The question is at which biaxial strain in the (10-10) plane the volume per atom of CdSe (wurtzite) equals 29.41 Å³, to within 0.04 Å³. It is answered by r2SCAN calculations carried out in VASP. Runs are available only at the following settings: -1, 0, +1 and +2 %.

The first run is made at -1 % and gives 28.68 Å³. The current result is too low. It is known that stretching a crystal usually gives it more volume. Accordingly, 0 % is chosen next. Result: 28.93 Å³. The last two results, joined by a straight line, put the target near +1.9 %. The run is made at +2 %, the closest available setting, and gives 29.43 Å³. The result agrees with the target of 29.41 Å³ within the tolerance. The search is complete after three runs.